Crystals that contain phosphorus with a given minimum direct gap

The search seeks, among 13 crystals that contain phosphorus, one with a minimum direct gap of 0.60 eV to within 0.09 eV, calculating each candidate in turn with TASK in GPAW. Structural relaxation preceded the calculations and was done with r2SCAN.

The candidates, with their known mean atomic mass:

| candidate | mean atomic mass (u) |
|---|---|
| Ga3AsP2 (Imm2) | 57.7 |
| Al3InP4 (I-42m) | 40.0 |
| Ga4BiP3 (P-43m) | 72.6 |
| CdP2 (P2_1/c) | 58.1 |
| LiZnP (half-Heusler) | 34.4 |
| Ga2AsP (Cm) | 61.3 |
| BP (wurtzite) | 20.9 |
| B3AsP2 (P3m1) | 28.2 |
| Ba3P4 (Fdd2) | 76.6 |
| Zn2Sn2SbAsP2 (P1) | 78.4 |
| AuP2 (P2_1/c) | 86.3 |
| Al6As3P2N (P3m1) | 38.6 |
| Ga4SbP3 (Amm2) | 61.7 |

Earlier results for crystals that contain phosphorus show that those with a higher mean atomic mass mostly have a smaller minimum direct gap, which guides the choice of candidates. Al6As3P2N is taken first and gives 1.47 eV. The value is too high. CdP2 is calculated next, because its mean atomic mass of 58.1 u is higher. The result is 1.21 eV. Too high, so the search turns to a higher mean atomic mass, choosing Ba3P4 (76.6 u), which gives 1.02 eV. To lower the result, AuP2, with a higher mean atomic mass of 86.3 u, is calculated next: 0.54 eV. This crystal meets the criterion, and the search concludes after four runs.